Which of 12 crystals that contain magnesium has a band gap of 1.56 eV within 0.10 eV? Band gap is calculated one candidate at a time with r2SCAN+rVV10 in the unnamed code. Each candidate's formation energy is already known from earlier calculations:

```
candidate	structure	formation energy (eV/atom)
Mg4Bi2O	I4/mmm	-0.9842
Mg3ZnO4	Cmmm	-2.6667
Mg2CdHg2Te5	C222	-0.5656
MgNb2S4	Pnnm	-1.5335
MgCdTe2	I-42d	-0.7676
Mg2Zn3CdSe3S3	P31m	-1.0580
Mg3ZnO4	P4/mmm	-2.6664
MgZn4S5	I-4m2	-1.1543
MgHfN2	I4_1/amd	-1.7430
La2MgMnO6	R-3	-3.2731
MgMnW2O8	P2	-2.5209
MgHfAl2O6	P4/mmm	-2.9743
```

Previous results for crystals that contain magnesium mostly pair a higher formation energy with a smaller band gap, and candidates are chosen accordingly.

La2MgMnO6 first. Its band gap comes out as 2.92 eV. The value is above the target, so the next candidate has a higher formation energy. This is MgMnW2O8 (-2.5209 eV/atom), which gives 1.54 eV. Match found after two runs: this crystal meets 1.56 eV within tolerance.